The aim is to find the biaxial strain in the plane normal to [001] at which GaAs (rock salt) has a pressure of −2.7 GPa, to within 0.2 GPa. Calculations were carried out with r2SCAN in the unnamed code. The available settings are limited to -4.94, -0.16, +1.69, +2.53 and +3.15 %.

A first calculation at +3.15 % gives a value of −3.1 GPa.
So far the value is too low. It is known that stretching a crystal lowers the pressure in it. The search therefore continues with +1.69 %, and the result is −1.8 GPa.
Fitting a straight line to the two most recent points suggests about +2.70 %. The closest setting that can be used is +2.53 %, where the result is −2.6 GPa.
As this lies within the tolerance around the target value, −2.7 GPa, the search stops here after three runs.